Our aim is to find the strain along [0001] under uniaxial stress at which BaTiO3 (R3m) has a transverse strain of −0.208 %, within 0.050 %. To this end we carry out a series of LDA calculations in GPAW. We should keep in mind that runs are possible only at -3, -1.5, +1.5 and +3 %.

The search opens with a run at +3 %, which gives −0.380 %.

So far the result is too low. Physics tells us that a crystal that is stretched in one direction usually shrinks across it, and following that hint we move to −1.5 %, where the value comes out at 0.249 %.

The straight line through the two most recent runs crosses the target at about +1.8 %. Taking the closest available setting, +1.5 %, we find −0.209 %.

The result therefore lies close enough to the target of −0.208 %, and we stop after three runs.

For reference, the runs discussed above are gathered in the following table in the order in which they were made.

| strain (%) | transverse strain (%) |
|---|---|
| 3 | −0.380 |
| −1.5 | 0.249 |
| 1.5 | −0.209 |